# Finding a target transverse speed of sound among crystals that contain iron

This search looked among 12 crystals that contain iron for one with a transverse speed of sound of 3.423 km/s, within 0.080 km/s. Candidates were calculated one after another using PET-OMat-S in UPET.

Each candidate's mean atomic mass was known beforehand, as listed here.

| candidate | structure | mean atomic mass (u) |
|---|---|---|
| AlFeBi2O6 | R3 | 59.7 |
| MnFeCo2Ni2 | P4mm | 57.7 |
| FeSe | NiAs type | 67.4 |
| AlFe2Co4Ge | P4/nmm | 55.9 |
| FeNi3O4 | Pm-3m | 37.0 |
| Fe2CoPt | Pmm2 | 91.4 |
| MnGa2Fe | P4/mmm | 62.6 |
| Cr3FeC4 | Pmmm | 32.5 |
| Fe3Te4 | C2/m | 96.8 |
| FeCoB2 | Pmn2_1 | 34.1 |
| Al3Fe4 | I4/mmm | 43.5 |
| Fe5Co2PdPt2 | P4/mmm | 89.4 |

For crystals that contain iron, earlier results indicated that the transverse speed of sound is mostly lower where the mean atomic mass is higher. This was used to pick candidates.

The first candidate was FeSe, with a transverse speed of sound of 1.701 km/s. Since the value was too low, Cr3FeC4 was calculated next, as its mean atomic mass of 32.5 u was lower. The result was 5.105 km/s. From the last two results, a straight line pointed to a mean atomic mass of about 49.7 u. The remaining crystal closest to this was AlFe2Co4Ge, with 55.9 u. Its result was 3.208 km/s. The value fell short of the target, so the search moved to a lower mean atomic mass, taking Al3Fe4 (43.5 u). It gave 3.316 km/s. To raise the value, a lower mean atomic mass was needed. FeNi3O4, with a mean atomic mass of 37.0 u, came next and gave 3.447 km/s. This was the crystal that had been looked for, and the search ended after five runs.